### Electron affinity among films that contain indium

Here the candidates are 15 films that contain indium, and the target is an electron affinity of 3.87 eV within 0.04 eV. We compute it with PBEsol in Quantum ESPRESSO 7.5 for one crystal at a time. From earlier calculations we have the following values of band gap for the candidates.

```
candidate,crystal structure,film,band gap (eV)
Al2GaIn2P5(010),Cm,6.0 Å,0.53
Ga3InN4(010),Cm,6.5 Å,1.25
Al2GaInSb4(11-20),R3m,11.0 Å,0.49
In5SbAs4(100),I-4m2,8.8 Å,0.67
LiInO2(110),I4_1/amd,4.6 Å,1.14
InAs(110),zinc blende,12.9 Å,0.55
In6SbAs5(010),Cm,19.6 Å,0.27
AlIn4Sb5(100),Imm2,6.9 Å,0.15
Ga3InSbAs3(010),Cm,4.2 Å,1.40
GaInP2(11-20),R3m,7.9 Å,0.95
Ga4InSb5(11-20),R3m,4.4 Å,0.95
Al2In2AsN3(010),Cm,8.8 Å,0.57
Cs2InAgF6(110),Fm-3m,12.7 Å,2.07
Ga4InSbAs4(11-20),R3m,6.2 Å,0.16
Ga3In2P5(11-20),R3m,4.0 Å,1.76
```

In earlier work on films that contain indium, crystals with a larger band gap mostly had a smaller electron affinity. We rely on this trend, within films that contain indium, to pick the next candidate.

1. For Al2GaInSb4(11-20), the first crystal we calculate, the electron affinity is 4.23 eV.
2. The value exceeds the target, so LiInO2(110), with a larger band gap of 1.14 eV, comes next and gives 3.89 eV.

That makes it the crystal we set out to find.